## Searching among crystals that contain aluminium for a given band gap

This section seeks, among 11 crystals that contain aluminium, a crystal whose band gap equals 1.5 eV to within 0.1 eV, with each candidate calculated in turn using LAK as implemented in VASP. The geometries were not relaxed anew here, but taken from an earlier relaxation with PBEsol.

Each candidate's mean atomic mass is available beforehand and is given in the following table.

```
candidate          mean atomic mass (u)
ZnAl3GaCdO8 (R3m)                  32.6
ScTaAl2 (Pmn2_1)                   70.0
AlNi (R-3m)                        42.8
Sc5Al2N7 (C2/m)                    26.9
ScAlO3 (R32)                       24.0
Y3AlGa2N6 (Cm)                     43.1
AlCoNiRh (I-4m2)                   61.9
AlGaBP3 (P3m1)                     33.4
TiAlMoC (P-6m2)                    45.7
Al3Ir (P-6m2)                      68.3
AlIn6As3P4 (R3m)                   76.0
```

For crystals that contain aluminium, earlier results indicate that a higher mean atomic mass mostly comes with a smaller band gap. This relation is used to direct the search.

The first crystal calculated is TiAlMoC, which gives 0.0 eV. The result lies below the target, so the next candidate should have a lower mean atomic mass. This is ZnAl3GaCdO8, whose mean atomic mass is 32.6 u, and it yields 3.7 eV. From a straight line through the last two results, the target should correspond to a mean atomic mass of roughly 40.4 u, and the nearest remaining candidate, AlNi with 42.8 u, gives 0.0 eV. Since this is too low, a crystal with a lower mean atomic mass is taken next: AlGaBP3, with a mean atomic mass of 33.4 u, which gives 1.6 eV. This crystal thus meets the target of 1.5 eV, which concludes the search.